**The biaxial strain in the (0001) plane at which HfS2 (CdI2 type) reaches a target band gap**

Which biaxial strain in the (0001) plane gives HfS2 (CdI2 type) a band gap of 1.34 eV, within 0.02 eV? We address this with HSE03 calculations in VASP 6.6.1. The crystal structures were relaxed beforehand with PBE+D3(BJ). Calculations are available only at -3, -2, -1 and 0 %.

We begin with 0 %, which gives 1.41 eV. At the edge of the available range, the first setting gives a value above the target. The search is thus restricted to one side. Setting -2 % is tried next and yields 1.27 eV.

A straight line through the last two runs reaches the target near -1.0 %. The nearest available setting is -1 %. It gives 1.35 eV. With this result inside the tolerance, the search stops.

The table below gives every run in chronological order.

```
strain (%)  band gap (eV)
0                    1.41
-2                   1.27
-1                   1.35
```